In this example we had 13 crystals that contain gallium and wanted to find one with a band gap of 1.087 eV, within 0.100 eV. We calculated the band gap with AM05 in Quantum ESPRESSO, one candidate at a time. We did not relax the structures in this step. They had already been relaxed with PBEsol.

The mean atomic mass of each candidate was known beforehand and is listed below.

| candidate | structure | mean atomic mass (u) |
|---|---|---|
| Cs2GaTlCl6 | Fm-3m | 75.26 |
| ScAl2GaN4 | P-42m | 28.08 |
| GaN | wurtzite | 41.87 |
| ScGaInN3 | Pm | 45.25 |
| Ga3InAs4 | Cm | 77.96 |
| AlGa5As6 | Cm | 68.76 |
| Al2GaN3 | Immm | 27.62 |
| ScAl2GaN4 | Cm | 28.08 |
| AlGa3P4 | R3m | 45.01 |
| GaSb | wurtzite | 95.74 |
| Sc2GaInO6 | R3 | 37.04 |
| AlGaInN3 | Imm2 | 42.26 |
| GaInN2 | P3m1 | 53.14 |

Among crystals that contain gallium, a higher mean atomic mass had mostly gone together with a smaller band gap in earlier results. This pattern helped us decide which candidate to try.

We began with ScAl2GaN4 (Cm) and obtained a band gap of 2.995 eV. This was too high, so next we chose a crystal with a higher mean atomic mass: AlGa5As6, whose mean atomic mass is 68.76 u. It gave 0.572 eV. Using a linear estimate from the last two results, we expected the target at a mean atomic mass of about 60.11 u. Among the remaining candidates, GaInN2 was nearest, at 53.14 u. It gave 0.361 eV. Against the rule of thumb, GaInN2 took us further from the target. This showed that the mean atomic mass alone did not decide the result, and the search went on. We were below the target. Following the rule of thumb, we tried GaN, whose mean atomic mass of 41.87 u is lower. The result was 1.915 eV. A straight line through the last two results gave about 47.87 u for the mean atomic mass we needed. The closest candidate still available was ScGaInN3, at 45.25 u, and it gave 1.067 eV. Its result fell within the tolerance of the target, and we ended the search after five runs.